## A crystal with a given transverse speed of sound among crystals that contain magnesium

Search over 15 crystals that contain magnesium for a transverse speed of sound of 1.72 km/s within 0.09 km/s. Method: PET-MAD-S 1.6 in UPET, one candidate per run.

The table lists the volume per atom of every candidate, as known from earlier calculations.

| candidate | volume per atom (Å³) |
|---|---|
| MgHgS2 (R3m) | 24.388 |
| Mg3CdSeS3 (Pmm2) | 24.124 |
| Mg3SeS2 (I-4m2) | 23.879 |
| MgCu2SeS2 (I-4m2) | 19.955 |
| MgCdSe2 (P-4m2) | 27.482 |
| MgZn3Si2Sn2N8 (C2) | 11.875 |
| Mg4PbS5 (I4/mmm) | 19.887 |
| MgCu4S5 (I-4) | 18.193 |
| Mg3Te2Se (P3m1) | 31.125 |
| MgBeCd2Te4 (P3m1) | 31.638 |
| Mg2AsBr (R3m) | 28.720 |
| Mg2VBO6 (R3) | 9.501 |
| Y2MgAg2Sn (P3m1) | 23.830 |
| Mg2Cd4Se3S3 (P3m1) | 26.201 |
| LaMg2 (cubic Laves) | 27.997 |

For crystals that contain magnesium, earlier results link a larger volume per atom mostly to a lower transverse speed of sound. The next candidate is picked accordingly.

Start with Mg2AsBr: 2.07 km/s. Too high. Next is Mg3Te2Se, whose volume per atom is larger (31.125 Å³). Result: 2.01 km/s. The result is too high. MgBeCd2Te4, with the larger volume per atom of 31.638 Å³, follows and gives 1.71 km/s. So this crystal is the one sought.